**Ionisation energy across sheets that contain iodine**

I used r2SCAN+D3(BJ) in GPAW 26.7.0 to find which of 14 sheets that contain iodine reaches an ionisation energy of 6.8 eV. The tolerance was 0.1 eV, and each run covered one candidate.

Here is the band gap of each candidate, taken from earlier calculations.

```
candidate                   form  band gap (eV)
ZnI2                    2 layers            3.1
Mg3ICl5             single layer            5.9
CaI2                single layer            4.4
BiI3                single layer            2.9
LiAuI4                  2 layers            0.9
HgI2                single layer            2.3
SnPbI6                  2 layers            1.1
ZrIN                single layer            1.8
MgZnI4              single layer            2.5
CuI        turned 180°, I over I            2.3
MgI2                    4 layers            4.3
BiSbS2I2                2 layers            1.9
SbI3                single layer            2.5
Cd2I3Cl                 3 layers            2.5
```

Earlier results tell us something about sheets that contain iodine. When the band gap is larger, the ionisation energy is mostly higher too. I relied on that.

1. The search began with ZrIN. That gives 6.2 eV.
2. Too low, so I picked BiI3, whose band gap is larger at 2.9 eV. Its result is 6.8 eV.

That settles it, after two runs in total.